### Matching the bulk modulus to a target across crystals that contain hafnium

The goal is a bulk modulus of 80.24 GPa, to within 7.00 GPa, among 14 crystals that contain hafnium. Candidates are calculated one after another with HSE06 in the unnamed code. The mean nearest-neighbour distance of each candidate is known from earlier calculations:

| candidate | structure | mean nearest-neighbour distance (Å) |
|---|---|---|
| HfMoSi | P-62m | 2.6179 |
| Hf3InN4 | Pm-3m | 2.2844 |
| Hf3TiO8 | Immm | 2.0107 |
| Hf2Co | I4/mcm | 2.6758 |
| HfTa3CN3 | Pm-3m | 2.2154 |
| MgHfN2 | P3m1 | 2.0743 |
| HfTaGe | I4/mmm | 2.7569 |
| HfTiO4 | I4_1md | 1.9614 |
| HfZn3AlGa2 | C2/m | 2.7675 |
| Hf3VCo4 | Im-3m | 2.7192 |
| HfTaSi | P4/nmm | 2.7203 |
| Zr3HfCN3 | Pm-3m | 2.2917 |
| HfIn3N4 | Pm-3m | 2.3309 |
| HfZn3Al3 | R-3m | 2.7976 |

Earlier results for crystals that contain hafnium show that those with a larger mean nearest-neighbour distance mostly have a lower bulk modulus. This guides the choice of candidates.

First run: Hf3VCo4, giving 138.16 GPa.

Too high, so next comes a crystal with a larger mean nearest-neighbour distance: HfZn3AlGa2, at 2.7675 Å. It gives 82.29 GPa.

It meets the target 80.24 GPa, and the search ends with this crystal.